### Finding the biaxial strain in the (001) plane at which YVAs2 (P4/mmm) reaches a target density

The question here is the biaxial strain in the (001) plane at which the density of YVAs2 (P4/mmm) comes to 5.86 g/cm³, within 0.03 g/cm³. It is answered by calculations with MACE-MPA-0 in MACE 0.3.16. Calculations can be done at -3, -1.5, 0, +1.5 and +3 % and at no other setting.

At 0 %, the first run gives 5.71 g/cm³.

It is known that stretching a crystal usually lowers its density. With the current value too low, the search continues at -3 %, which yields 6.06 g/cm³.

A linear estimate from the last two runs puts the target at about -1.3 %. The nearest available setting, -1.5 %, gives 5.88 g/cm³.

This agrees with 5.86 g/cm³ to within the tolerance, and the search is complete.